Matching a target density of ReB2 (P6_3/mmc) through adjustment of the strain along [0001] under uniaxial stress

For ReB2 (P6_3/mmc), the strain along [0001] under uniaxial stress is to be found at which the density equals 12.83 g/cm³ within 0.01 g/cm³. To this end, a series of calculations is performed in UPET 0.3.1 with PET-OMAD-S. Runs were possible at -1, -0.5, 0, +0.5 and +1 % only, and the discussion below is confined to these settings.

The first calculation, at +0.5 %, gives 12.79 g/cm³.
At 0 %, the calculation gives 12.83 g/cm³. This setting was selected because the preceding value was too low and because stretching a crystal usually lowers its density.
The result agrees with the target of 12.83 g/cm³ to within the tolerance, so no further runs are required.